Matching a target band gap within films that contain nitrogen

Looking among 10 films that contain nitrogen for a band gap of 0.6 eV within 0.1 eV. Band gap is calculated for one candidate at a time, with r2SCAN in the unnamed plane-wave code.

From earlier calculations, the candidates have the following mean nearest-neighbour distances.

| candidate | crystal structure | film | mean nearest-neighbour distance (Å) |
|---|---|---|---|
| Mg3N2(11-20) | R-3c | 5.4 Å | 2.0173 |
| MgCN2(11-20) | P6_3/mmc | 8.1 Å | 1.4450 |
| ZrN(10-10) | – | 8 Å, Zr at the surface | 2.2275 |
| Ta2WCN2(010) | Amm2 | 8.8 Å | 2.1484 |
| YSc2InN4(100) | I-4m2 | 6.9 Å | 2.2304 |
| Ba3ZnN2O(110) | P4/mmm | 11.5 Å | 2.2595 |
| GaN(110) | zinc blende | 8.0 Å | 1.8995 |
| Ti2CN(110) | P4/mmm | 12.9 Å | 2.0924 |
| CdCN2(11-20) | R-3m | 8.8 Å | 1.4880 |
| HfTi4N4(001) | I4/m | 6.3 Å | 2.0566 |

The choice is guided by earlier results for films that contain nitrogen: where the mean nearest-neighbour distance is larger, the band gap is mostly smaller.

Beginning with ZrN(10-10), the result is 0.0 eV. That is too low, so the next candidate has a smaller mean nearest-neighbour distance: Ti2CN(110), with 2.0924 Å. It gives 0.0 eV. The result is too low, so GaN(110) follows, its mean nearest-neighbour distance smaller at 1.8995 Å. Result 1.9 eV. The last two results, joined by a straight line, reach the target at a mean nearest-neighbour distance of approximately 2.0315 Å. The next candidate is therefore Mg3N2(11-20) (2.0173 Å), giving 0.5 eV. This is the crystal sought, found after four runs.